# Selecting from films that contain germanium by work function

Which of the 15 films that contain germanium has a work function of 4.505 eV, within 0.030 eV? We calculate the work function of one candidate after another with LDA in GPAW. Earlier calculations provide the mean nearest-neighbour distance for each of the candidates, which we collect in the table below.

```
candidate        crystal structure                               film  mean nearest-neighbour distance (Å)
RuGe(001)                    P2_13                              4.8 Å                                2.372
NiPdSiGe(010)               Pmn2_1                              5.5 Å                                2.323
TiTaSi2Ge2(110)               F222                              6.3 Å                                2.450
Ir3Si4Ge2(111)                   –            10 Å, Ge at the surface                                2.423
HfTiGe2(010)                  Amm2                              5.6 Å                                2.639
Si3Ge2C(11-20)                P3m1                              5.4 Å                                2.138
HfGe2(001)                    Cmcm                              3.7 Å                                2.587
Ge2Sn2Cl(0001)                   –  14 Å, H-capped, Cl at the surface                                2.433
NiGe(100)                     Pnma                              5.2 Å                                2.301
Si2Ge5C(11-20)                P3m1                              5.6 Å                                2.206
MnPdGe(10-10)                P-62m                             10.0 Å                                2.504
Hf3Nb2Ge10(001)                  –             9 Å, Nb at the surface                                2.598
Co2SiGe(001)                  P2_1                             17.8 Å                                2.282
TaSiGe(010)                   Fdd2                              6.5 Å                                2.603
ZrTiSi3Ge(100)                  C2                              4.3 Å                                2.480
```

Within films that contain germanium, those with a larger mean nearest-neighbour distance have in earlier results mostly shown a smaller work function, so the mean nearest-neighbour distance serves as a guide when choosing among the candidates.

We start with HfTiGe2(010) and obtain a work function of 4.311 eV.

The result is too low, so we pick HfGe2(001), which has a smaller mean nearest-neighbour distance of 2.587 Å. Its calculation gives 4.534 eV.

We have therefore found the crystal in question and can stop here.